# Data on InAgMo2O8 (I-4): pressure and the resulting lattice parameter a

This section records a search for the pressure that brings the lattice parameter a of InAgMo2O8 (I-4) to 5.0724 Å, with a tolerance of 0.0100 Å. All runs use CHGNet 0.3.0 in the chgnet package. Calculations are available only at the following settings: 0, 5, 10, 15 and 20 GPa.

Starting at 15 GPa, the result is 5.0238 Å.

As the result to date is too low, and because pressure usually shortens the lattice parameters, the search moves to 10 GPa. This gives 5.0657 Å. This is within the tolerance, and the search ends after two runs.